The question is which biaxial strain in the (0001) plane brings the density of ZnTe (wurtzite) to 5.95 g/cm³, within 0.02 g/cm³. Calculations with bond-order in LAMMPS answer it. Runs are possible only at -1.5, 0, +1.5 and +3 %.

First setting: 0 %. Result: 5.85 g/cm³. The value so far is too low. It is known that stretching a crystal usually lowers its density. This points to -1.5 %. The run there gave 5.95 g/cm³. This is within the tolerance. The search ends.